## Finding the pressure that gives ZrSnSeS3 (P3m1) the wanted volume per atom

Problem: at which pressure does the volume per atom of ZrSnSeS3 (P3m1) reach 20.49 Å³, to within 0.10 Å³? We answer this with LDA calculations in SIESTA. Keep in mind that calculations are available only at 0, 1.5, 3, 4.5 and 6 GPa, so the answer has to be one of these settings.

At 1.5 GPa, the first calculation yields 21.56 Å³. So far the result is too high. Recall that pressure lowers the volume per atom. Following that, we try 4.5 GPa next and obtain 20.52 Å³. The result lies within the tolerance, and we are done.